# Searching among crystals that contain barium for a given transverse speed of sound

The question is which of 9 crystals that contain barium reaches a transverse speed of sound of 3.43 km/s, within 0.03 km/s. We answer it by calculating one candidate after the other with SevenNet-l3i5 in SevenNet.

For each candidate, the table lists the volume per atom from earlier calculations.

```
candidate,volume per atom (Å³)
BaCaZr2O6 (Pmm2),15.113
BaSrHfTiO6 (F-43m),13.582
Ba2RuSnO6 (Fm-3m),14.161
BaTiO3 (cubic perovskite),13.137
Ba2ZrRuO6 (P4/mmm),14.373
BaSrZrTiO6 (F-43m),13.839
BaSr2Ti3O9 (P-3m1),12.561
Ba2SrNb3O9 (Cmmm),14.128
Ba3Ti2NbO9 (P-3m1),13.588
```

For crystals that contain barium, earlier results suggest that volume per atom and transverse speed of sound mostly move in opposite directions. A candidate with a larger volume per atom is therefore likely to have a lower transverse speed of sound, and we choose accordingly.

The search opens with BaSrZrTiO6. Its transverse speed of sound is 3.80 km/s.

The result is above the target. We therefore try Ba2ZrRuO6, with a larger volume per atom of 14.373 Å³, and obtain 3.58 km/s.

The value lies above the target. Moving to a larger volume per atom, we calculate BaCaZr2O6, whose volume per atom is 15.113 Å³, and get 3.42 km/s.

The search is finished, since this crystal comes close enough to 3.43 km/s. It took three runs.